To identify which of 11 crystals that contain iron reaches a net spin moment per atom of 0.41 μB within 0.07 μB, the net spin moment per atom is calculated candidate by candidate with WC as implemented in SIESTA. The calculations were carried out on structures that had already been relaxed with PBEsol. Values of the density of states near the Fermi level are available from earlier calculations for all candidates and are collected in the table below.

```json
[
  {"candidate": "FeHS2 (Cmcm)", "DOS within 0.2 eV of the Fermi level (states/eV per atom)": 0.6},
  {"candidate": "Fe3Cu (Cmmm)", "DOS within 0.2 eV of the Fermi level (states/eV per atom)": 0.9},
  {"candidate": "ScFe2RuO6 (R3)", "DOS within 0.2 eV of the Fermi level (states/eV per atom)": 0.4},
  {"candidate": "MnFe3Co2 (P4/mmm)", "DOS within 0.2 eV of the Fermi level (states/eV per atom)": 0.8},
  {"candidate": "Fe3Co2Pt (P4/mmm)", "DOS within 0.2 eV of the Fermi level (states/eV per atom)": 0.7},
  {"candidate": "Fe2PdPt (Pmmm)", "DOS within 0.2 eV of the Fermi level (states/eV per atom)": 0.6},
  {"candidate": "FeNi2 (I4/mmm)", "DOS within 0.2 eV of the Fermi level (states/eV per atom)": 0.8},
  {"candidate": "RbZrFeAs2 (I-4m2)", "DOS within 0.2 eV of the Fermi level (states/eV per atom)": 0.5},
  {"candidate": "Fe3Si (Pm-3n)", "DOS within 0.2 eV of the Fermi level (states/eV per atom)": 0.7},
  {"candidate": "Fe2CoNi5 (Pmmm)", "DOS within 0.2 eV of the Fermi level (states/eV per atom)": 0.6},
  {"candidate": "Fe2CoPt2 (I4mm)", "DOS within 0.2 eV of the Fermi level (states/eV per atom)": 0.7}
]
```

Earlier results for crystals that contain iron show that those with a higher density of states near the Fermi level mostly have a larger net spin moment per atom. This trend was used to guide the choice of candidates.

The first candidate is Fe2CoPt2, for which a net spin moment per atom of 1.56 μB is obtained.

This result is too high, so a crystal with a lower density of states near the Fermi level is taken next: ScFe2RuO6, with a density of states near the Fermi level of 0.4 states/eV per atom. It gives 0.10 μB.

A linear estimate from the two most recent results suggests a density of states near the Fermi level of roughly 0.5 states/eV per atom. The closest candidate left is RbZrFeAs2, at 0.5 states/eV per atom, which yields 0.60 μB.

No further crystal was identified. From the results obtained so far and the rule used to guide the search, the desired crystal is expected to have a density of states near the Fermi level between 0.4 states/eV per atom and 0.5 states/eV per atom, yet none of the remaining candidates falls in this interval. The closest value was found for RbZrFeAs2, at 0.60 μB.